Our aim is a lattice parameter a of 5.837 Å for SiGe (zinc blende), within 0.030 Å. The setting to vary is the share of Si replaced by Sn, and each run is an r2SCAN calculation in the unnamed plane-wave code. Runs can be done at 0, 25, 50, 75 and 100 %, but not at any setting in between or beyond.

The search begins at 25 %, with a result of 5.687 Å.

Since the result is too low and the direction is not yet known, we make a second run at 75 %. The result is 5.978 Å.

Drawing a straight line through the last two points puts the target near 51 %, so we run at 50 %, the closest setting available, and get 5.830 Å.

This lies within the tolerance, and we stop here after three runs.